# Strain along [1-100] under uniaxial stress needed for a given minimum direct gap in WSeS (P-3m1)

This entry records a search for the strain along [1-100] under uniaxial stress at which WSeS (P-3m1) attains a minimum direct gap of 1.776 eV to within 0.010 eV, using PBE+D3(BJ) in VASP. For this question the available runs cover -2.4, -1.2, 0, +1.2 and +2.4 % only.

A first calculation at -2.4 % returns 1.839 eV. Too high at the extreme setting, so the next run moves inward. At -1.2 % the result is 1.778 eV. The result lies within the allowed deviation from the target, so the search ends after two runs.